Calculations with r2SCAN+D3(BJ) in the unnamed code were run to find the share of Te replaced by S that brings the mean nearest-neighbour distance of ZnHgTeSe (P3m1) to 2.436 Å, within 0.005 Å. Calculations can only be run at 0, 33.3, 66.7 and 100 %.

Starting at 33.3 %, the calculation yields 2.492 Å. One run leaves the direction open, and the value is too high. The second run, at 66.7 %, gives 2.465 Å. Since the last step did not go far enough, 100 % is tried next, giving 2.438 Å. With this, the search is complete after three runs.